# Finding the biaxial strain in the (10-10) plane that gives Ga5SbAs2P2 (R3m) a desired density

Suppose we need the density of Ga5SbAs2P2 (R3m) to be 4.80 g/cm³, within 0.01 g/cm³. Calculations with GFN1-xTB in tblite tell us which biaxial strain in the (10-10) plane achieves this. Calculations are available only at the following settings: -2.4, -1.6, -0.8 and 0 %.

Starting at -0.8 %, the result is 4.71 g/cm³.

The value so far is too low. Since stretching a crystal usually lowers its density, the next setting to try is -2.4 %, which gives 4.80 g/cm³.

Since this agrees with 4.80 g/cm³ within the tolerance, the search is complete after two runs.